A mean nearest-neighbour distance of 2.642 Å, within 0.010 Å, is sought among 10 crystals with the half-Heusler structure. Candidates are calculated one after another with PBE in CP2K.

The mean atomic mass of each candidate is already known. It is listed below.

| candidate | mean atomic mass (u) |
|---|---|
| TiSeO | 47.61 |
| CoNiSi | 48.57 |
| LuNiP | 88.21 |
| ZrCoAs | 75.03 |
| MnCuSb | 80.08 |
| LuNiBi | 147.55 |
| HfCoSb | 119.73 |
| TiCoSb | 76.19 |
| TiCoAs | 60.57 |
| MnAuSi | 93.33 |

Earlier results for crystals with the half-Heusler structure show that those with a higher mean atomic mass mostly have a larger mean nearest-neighbour distance. This trend guided the choice of candidates.

1. The first candidate is TiCoAs. Its mean nearest-neighbour distance is 2.432 Å.
2. This falls short of the target. HfCoSb is chosen next, since its mean atomic mass of 119.73 u is higher. The result is 2.725 Å.
3. By a linear estimate, the target lies at a mean atomic mass of about 102.97 u. The nearest candidate left is MnAuSi (93.33 u). It gives 2.602 Å.

Of the values computed in three runs, the one for MnAuSi (2.602 Å) came closest. By those results and the search rule, the wanted crystal should have a mean atomic mass between 93.33 u and 119.73 u. No untried candidate falls there, so the search ends without a result.